### Which of the crystals that contain scandium has the wanted band gap?

We search 9 crystals that contain scandium for a crystal whose band gap is 1.898 eV to within 0.100 eV. Each candidate is calculated separately with PBE, using GPAW. All calculations start from structures previously relaxed with PBEsol. Each candidate is listed with its mean atomic mass, which is known beforehand.

```json
[
  {"candidate": "Sc2TaNbAg4", "structure": "Pmm2", "mean atomic mass (u)": 99.41},
  {"candidate": "Sc4InN5", "structure": "I4/m", "mean atomic mass (u)": 36.47},
  {"candidate": "ScAuSn", "structure": "half-Heusler", "mean atomic mass (u)": 120.21},
  {"candidate": "KScIrO4", "structure": "I4mm", "mean atomic mass (u)": 48.61},
  {"candidate": "Y2ScAlN4", "structure": "Cmmm", "mean atomic mass (u)": 38.22},
  {"candidate": "ScNbGa2Sb2", "structure": "Amm2", "mean atomic mass (u)": 86.80},
  {"candidate": "ScGaO3", "structure": "P6_3/mmc", "mean atomic mass (u)": 32.54},
  {"candidate": "ScTaPb2O6", "structure": "Fm-3m", "mean atomic mass (u)": 73.63},
  {"candidate": "ScTaInC", "structure": "P-6m2", "mean atomic mass (u)": 88.18}
]
```

The choice is guided by earlier results for crystals that contain scandium, in which a higher mean atomic mass mostly goes with a smaller band gap. Starting with Y2ScAlN4, we obtain 0.417 eV. Because the last result is too low, the next choice is ScGaO3, a crystal with a lower mean atomic mass (32.54 u). It gives 2.910 eV. From a straight line through the two most recent results, the target corresponds to a mean atomic mass of about 34.85 u. The closest remaining crystal is Sc4InN5 (36.47 u), with a result of 0.998 eV. After three runs, we stop the search without having found the crystal we were looking for. The rule we followed, together with the values obtained so far, places the wanted mean atomic mass between 32.54 u and 36.47 u. No candidate left on the list lies in that interval. The nearest value we obtained was 0.998 eV, for Sc4InN5.